The task is to find the biaxial strain in the (001) plane at which the strain normal to the plane of ZnSe (zinc blende) reaches 1.7 %, within 0.4 %. We answer this with PBEsol calculations in VASP. Runs are limited to -3, -1.5, +1.5 and +3 %, and no other setting can be chosen.

Our first setting is +1.5 %. The result is −1.8 %.

So far the result is too low, and a crystal that is stretched in a plane usually gets thinner across it. The search therefore moves to −1.5 %, on the side that corrects this, and obtains 1.8 %.

That is close enough to 1.7 % to fall within the tolerance, and the search stops after two runs.

Exactly 1.7 % would correspond to about −1.42 %, interpolated between the runs.